## Determination of the strain along [1-100] under uniaxial stress at which Ga3InSe3S (P3m1) attains a target band gap

The aim was to find the strain along [1-100] under uniaxial stress for which the band gap of Ga3InSe3S (P3m1) equals 0.43 eV to within 0.02 eV. To this end, PBE+D3(BJ) calculations were run with VASP 6.6.1. The accessible settings are restricted to 0, +1.5, +3 and +4.5 %, and no runs are possible at any other value.

The search was started at 0 %. The result was 0.55 eV. A value above the target was obtained in the first run, which used a setting at one end of the range. The search is therefore continued on the one remaining side, with +1.5 %. The result is 0.44 eV. The tolerance is met, and the search is concluded with two runs in total.